Matching a target band gap among crystals that contain selenium

The aim is to find, among 13 crystals that contain selenium, one with a band gap of 0.479 eV, give or take 0.100 eV. Candidates are calculated one by one with r2SCAN+D4 in the unnamed code. Already known for all candidates is the mean atomic mass, listed below.

```
candidate            mean atomic mass (u)
AlAgSiTe2Se2 (C2)                   82.30
Mg3Zn2CdSe6 (P31m)                  65.83
H3Se2C4NO (P-1)                     21.73
MgSe (R3m)                          51.64
Ga3Tl3TeSe5 (Cm)                   112.06
MgSbSe3 (R-3)                       76.60
Ga3InTeSe3 (P3m1)                   86.06
InSe (R3m)                          96.90
Zn3CdSe4 (I-42m)                    78.05
GaInSeS (P3m1)                      73.89
Al2Se2S (Imm2)                      48.79
In2SeS (P-3m1)                      85.17
CuAgAs2Se2 (Pmn2_1)                 79.87
```

For crystals that contain selenium, earlier data suggest the mean atomic mass and the band gap mostly move in opposite directions: a higher mean atomic mass usually means a smaller band gap. This steers the search.

1. The first candidate is MgSe, with a band gap of 3.385 eV.
2. Above target. Next is Ga3Tl3TeSe5, chosen for its higher mean atomic mass (112.06 u), and it gives 0.529 eV.

That matches 0.479 eV closely enough, so this crystal is the one.